### Identifying a crystal with a target maximum zone-centre phonon frequency without LO shift among crystals that contain aluminium

We sought, among 13 crystals that contain aluminium, a crystal with a maximum zone-centre phonon frequency without LO shift of 290.0 cm⁻¹ to within 7.0 cm⁻¹. Candidates were calculated one after another with PET-OMat-S using UPET 0.3.1. For each candidate, the mean nearest-neighbour distance is already available from earlier calculations and is given in the table below.

| candidate | structure | mean nearest-neighbour distance (Å) |
|---|---|---|
| Ti2AlPt2P | R3m | 2.5471 |
| AlPt3 | Cu3Au type | 2.7704 |
| AlPd6BBi | P-6 | 2.4292 |
| Nb3Mn3Al2 | R3m | 2.6005 |
| Al3Cu | P4/mmm | 2.6633 |
| Al2Ga3In3As8 | P3m1 | 2.5312 |
| AlCu | R-3m | 2.6021 |
| Al3Ga2As4N | I-4m2 | 2.3347 |
| Al3CoCu | P3m1 | 2.4337 |
| AlGaRu2 | Heusler | 2.6119 |
| Al3Mo5 | I4/mcm | 2.5814 |
| EuAl4 | I4/mmm | 2.7530 |
| AlAgTe2 | P-42_1m | 2.7942 |

Earlier results for crystals that contain aluminium show that those with a larger mean nearest-neighbour distance mostly have a lower maximum zone-centre phonon frequency without LO shift. This trend was used to guide the choice among the candidates.

1. The calculation for AlPd6BBi, taken first, gives 388.6 cm⁻¹.
2. With the value above the target, the search moved to Al3Mo5, a crystal with a larger mean nearest-neighbour distance (2.5814 Å), which gives 536.4 cm⁻¹.
3. The value for Al3Mo5 departs further from the target, against the expected trend, so the mean nearest-neighbour distance evidently does not determine the outcome alone. To lower the result, we selected a crystal with a larger mean nearest-neighbour distance: AlAgTe2, at 2.7942 Å. Its calculation yields 279.4 cm⁻¹.
4. A straight line through the two most recent results meets the target at a mean nearest-neighbour distance near 2.7854 Å. The nearest remaining candidate, AlPt3 with 2.7704 Å, gives 205.2 cm⁻¹.
5. The result for AlPt3 runs counter to the rule of thumb, and the mean nearest-neighbour distance therefore cannot be the only consideration. With the value below the target, the search moved to AlGaRu2, a crystal with a smaller mean nearest-neighbour distance (2.6119 Å), which gives 303.0 cm⁻¹.
6. Fitting a straight line to the last two points, the target corresponds to a mean nearest-neighbour distance near 2.6330 Å. Al3Cu, at 2.6633 Å, is the nearest candidate left and yields 288.9 cm⁻¹.

This agrees with the target of 290.0 cm⁻¹ within the tolerance, so this crystal is the one sought, identified after six runs.